Following the change in volume per atom of HfSnPb2O6 (P4/mmm) as the pressure changes, up to the target value

Using PET-OMAD-S in UPET, we look for the pressure that brings the change in volume per atom of HfSnPb2O6 (P4/mmm) to -7.2 %, within 0.3 %. Now, runs can be done at 5, 10, 15 and 20 GPa, but not at any other setting.

The first run is at 20 GPa, and it comes out at -9.3 %.

An extreme setting was tried first, and its value is too low. The search therefore moves to the remaining side, starting with 10 GPa, which yields -5.3 %.

The linear estimate from the last two runs is about 14.8 GPa. We take 15 GPa, as close as we can get, which gives -7.4 %.

That is within the tolerance of the target, so the search stops here.